This section searches for the strain along [001] under uniaxial stress that gives AlGa3O6 (Cm) a volume per atom of 10.75 Å³, with a tolerance of 0.01 Å³. All runs use PBE, as implemented in VASP. The available settings are limited to -0.75, 0, +0.75 and +1.5 %.

We start at 0 %, which gives 10.71 Å³. It is known that stretching a crystal usually gives it more volume. With the value so far too low, the search moves to +0.75 %, which yields 10.75 Å³. This run is within the tolerance, and the search concludes after two runs.